We search for the pressure that brings the mean nearest-neighbour distance of BeAl (WC type) to 2.467 Å, with a tolerance of 0.003 Å. Each run uses LDA in GPAW. Only the settings 0, 2, 4, 6 and 8 GPa are available for runs.

We start at 0 GPa and obtain 2.509 Å. So far the result is too high. We know that pressure usually brings the atoms closer together. This points to 2 GPa as the next setting, which gives 2.494 Å. A straight line through the last two runs reaches the target at about 5.6 GPa. The nearest available setting is 6 GPa, which gives 2.469 Å. The result lies within the tolerance, and the target of 2.467 Å is met after three runs.